Searching among crystals of space group P3m1 for a wanted mean nearest-neighbour distance

There are 8 crystals of space group P3m1 to choose from. The target is a mean nearest-neighbour distance of 1.8354 Å, with a tolerance of 0.0300 Å. The candidates are calculated one after another with r2SCAN in the unnamed plane-wave code.

The mean atomic mass does not need to be calculated. The table lists it for every candidate.

| candidate | mean atomic mass (u) |
|---|---|
| In3NiAg | 102.20 |
| AlGaBi2 | 128.67 |
| HgSiN2 | 64.17 |
| AuBO2 | 59.94 |
| CaZn5O6 | 38.58 |
| Zn2Hg2TeS3 | 94.47 |
| Ga2InSbAs2 | 87.64 |
| SiGe3Pb2 | 110.06 |

Among crystals of space group P3m1, a higher mean atomic mass mostly goes with a larger mean nearest-neighbour distance. This is known from earlier results. It helps us choose the next candidate.

I started with AuBO2. The calculation gives 1.6559 Å.

This is too low. The next choice is Ga2InSbAs2, which has a higher mean atomic mass of 87.64 u. Its result is 2.5371 Å.

I drew a straight line through the last two results. It meets the target at a mean atomic mass of roughly 65.58 u. HgSiN2 is nearest to this, with 64.17 u, and gives 1.8462 Å.

The result lies within the tolerance. This crystal is the answer, found after three runs.